Sulfur-doped crystals that contain nitrogen screened for substitution energy

Which of 11 sulfur-doped crystals that contain nitrogen has a substitution energy of 2.7 eV, within 0.1 eV? The substitution energy is calculated with PBEsol in Quantum ESPRESSO 7.5, one candidate at a time. Below are the candidates with their distance to the site's neighbours, taken from earlier calculations.

```
candidate  crystal structure                                                                defect  mean distance to neighbours (Å)
TaNbN                 P4/nmm                                             S-doped, cell of 24 atoms                            2.410
NbN                  WC type                                             S-doped, cell of 36 atoms                            2.332
Si5GeN8                   Pm                                             S-doped, cell of 28 atoms                            2.169
GaN                 wurtzite  S-doped, −0.75% biaxial strain in the (0001) plane, cell of 36 atoms                            2.255
Ge2SiN4                   Pm                                             S-doped, cell of 28 atoms                            2.211
Hf2CN                   P2/m                                             S-doped, cell of 24 atoms                            2.444
MoN                 P6_3/mmc                                             S-doped, cell of 32 atoms                            2.295
Zr5HfCN5                P3m1                                             S-doped, cell of 36 atoms                            2.491
W2MoN3                 P-6m2                                             S-doped, cell of 24 atoms                            2.325
Nb2N                   P-31m                                             S-doped, cell of 27 atoms                            2.304
Ta2W3CN4               P-6m2                                             S-doped, cell of 40 atoms                            2.317
```

We rely on a trend seen in sulfur-doped crystals that contain nitrogen. There, the substitution energy is mostly lower when the distance to the site's neighbours is larger. The trend applies only to sulfur-doped crystals that contain nitrogen.

1. For the first candidate, S-doped Ge2SiN4, the substitution energy is 3.6 eV.
2. The result is above the target, so we pick a crystal with a larger distance to the site's neighbours. This is S-doped MoN, with 2.295 Å. It yields 2.1 eV.
3. The last two results, joined by a straight line, suggest a distance to the site's neighbours of about 2.261 Å. Next is S-doped GaN, whose distance to the site's neighbours of 2.255 Å comes nearest. It gives 2.7 eV.

This is within the tolerance. The search is complete.